In this part we want to find the share of Mg replaced by Zn at which the lattice parameter c of MgSiN2 (Pna2_1) reaches 4.994 Å, within 0.002 Å. To answer this we ran calculations with PET-OMAD-S in UPET. Our choice was restricted to the settings we could actually run, which were 0, 25, 50, 75 and 100 %.

At 75 %, the result is 5.019 Å. This is too high, and one run cannot tell us which way to go, so we tried 100 % next. It gives 5.025 Å. The last step went the wrong way, so we tried 50 %, on the other side. It gives 5.014 Å.

We moved in the right direction, just not far enough. Going on to 25 % gives 5.004 Å. From a straight line through the last two runs we expect the target at about 0 %. The nearest setting is 0 %, giving 4.994 Å. This meets the target of 4.994 Å within the tolerance, which ends the search.